Using PBEsol in Quantum ESPRESSO 7.5, we look for the thickness of a film with (110) faces that brings the mean nearest-neighbour distance of GaN (zinc blende) to 1.8865 Å, allowing a tolerance of 0.0020 Å. No settings other than 4.8, 6.4, 8 and 9.6 Å were considered in the runs.

The search opens with a run at 4.8 Å, which gives 1.8745 Å. With the extreme setting already giving too low a value, the search can only proceed in one direction. The next run therefore uses 8 Å, and the value it gives is 1.9020 Å. The runs at 4.8 Å and 8 Å enclose the target. A calculation at 6.4 Å, between them, gives 1.8867 Å. This meets the target of 1.8865 Å within the tolerance, which concludes the search after three runs.